I look for an elastic constant C11 of 191 GPa, within 10 GPa, among 11 crystals of four elements. The calculations are done with SevenNet-0 in SevenNet 0.13.0, one crystal at a time.

Earlier calculations give me the volume per atom for each candidate, as follows.

| candidate | volume per atom (Å³) |
|---|---|
| AlRuBi2O6 (P4/mmm) | 11.940 |
| Tl2AgAuO4 (P-6m2) | 17.128 |
| Al4NiAgRu2 (R-3m) | 13.810 |
| BaSrNb2O6 (Fm-3m) | 14.014 |
| Sr2HfTiO6 (P4/mmm) | 13.285 |
| YTaSi2O8 (I-4m2) | 11.348 |
| K2LiAlF6 (Fm-3m) | 12.697 |
| AlGa3In2Sb6 (P3m1) | 32.170 |
| MgCu2SeS2 (P3m1) | 20.468 |
| HfTi2N2O (I4mm) | 10.421 |
| Mg2Zn3Se2S3 (R3m) | 22.731 |

I rely on a pattern seen earlier for crystals of four elements: those with a larger volume per atom mostly show a lower elastic constant C11.

To begin, I calculate BaSrNb2O6 and obtain an elastic constant C11 of 304 GPa. Since the value lies above the target, I choose a crystal with a larger volume per atom. This is MgCu2SeS2 (20.468 Å³), which gives 86 GPa. From a linear estimate based on the last two results, the target should lie near a volume per atom of 17.359 Å³. The closest remaining candidate is Tl2AgAuO4 (17.128 Å³). It gives 105 GPa. After three runs, I have to stop the search here. From the results so far and the rule that guided it, the crystal I want should have a volume per atom between 14.014 Å³ and 17.128 Å³, but none of the candidates I have not yet tried falls in that range. The closest I came was Tl2AgAuO4, with 105 GPa.